### Searching for a wanted shear modulus across crystals of space group P6_3/mcm

Here we search among 16 crystals of space group P6_3/mcm for a shear modulus of 18.47 GPa. A result within 3.00 GPa counts as a match. We calculate the candidates one after another with MACE-MPA-0 in MACE 0.3.16. Before we begin, it helps to look at the volume per atom of each candidate. The values come from earlier calculations and are shown below.

| candidate | volume per atom (Å³) |
|---|---|
| Hf3W2Si3 | 16.4 |
| Nb3W2Si3 | 15.6 |
| Ca6GaN5 | 17.5 |
| Ba6GaN5 | 25.4 |
| Ta3SnSe6 | 24.2 |
| Sr6GaN5 | 21.3 |
| Ba3P | 55.9 |
| Zr3Ta2Si3 | 17.8 |
| Sc5NiSb3 | 21.3 |
| Hf3V2Al3 | 17.4 |
| Zr5Bi3P | 22.1 |
| Hf3Ta2Al3 | 18.7 |
| Sc5FeSb3 | 21.5 |
| Lu2Si3O9 | 13.0 |
| Hf3Cr2Al3 | 16.9 |
| Sc5PtSb3 | 21.7 |

When we choose among the candidates, a pattern from earlier results helps. In crystals of space group P6_3/mcm, those with a larger volume per atom mostly have a lower shear modulus.

Our first choice is Lu2Si3O9, and the calculation gives 49.95 GPa.

To bring the value down, a crystal with a larger volume per atom is needed. Ta3SnSe6, with a volume per atom of 24.2 Å³, gives 31.58 GPa.

Since the value exceeds the target, the next candidate should have a larger volume per atom. The calculation for Ba6GaN5, whose volume per atom is 25.4 Å³, gives 16.63 GPa.

Because this result is within the tolerance, this crystal is the one we were looking for.